A target mean nearest-neighbour distance among crystals of space group Fmm2

Which of 9 crystals of space group Fmm2 has a mean nearest-neighbour distance of 2.64 Å, within 0.03 Å? The mean nearest-neighbour distance is calculated with PBE in VASP, one candidate at a time. The table below gives the mean atomic mass of each candidate, known in advance.

\begin{tabular}{lr}
\hline
candidate & mean atomic mass (u) \\
\hline
AlGaIn2N4 & 47.8 \\
Ba6Sr6Pb4SO3 & 112.9 \\
Al2GaBN4 & 23.8 \\
Ta2V2CN3 & 64.7 \\
NbWMo & 124.2 \\
Zn2Cd2Se3S & 78.1 \\
Ta3Co2Mo & 126.1 \\
Fe2NiRuB2 & 48.8 \\
Al3GaAs2P2 & 45.3 \\
\hline
\end{tabular}

Among crystals of space group Fmm2, a higher mean atomic mass mostly goes with a larger mean nearest-neighbour distance, according to earlier results. The search uses this as a guide.

Fe2NiRuB2 is calculated first. The result is 2.19 Å. The value lies below the target, so the next candidate needs a higher mean atomic mass. Ba6Sr6Pb4SO3, with 112.9 u, gives 2.89 Å. A linear estimate through the last two points gives a mean atomic mass of about 90.0 u. The nearest candidate still untried is Zn2Cd2Se3S, at 78.1 u, and it gives 2.48 Å. No match was found. Judging by the results so far and the rule behind the search, the mean atomic mass of the wanted crystal should lie between 78.1 u and 112.9 u. No candidate left to try has a mean atomic mass in that interval. The closest was Zn2Cd2Se3S, at 2.48 Å.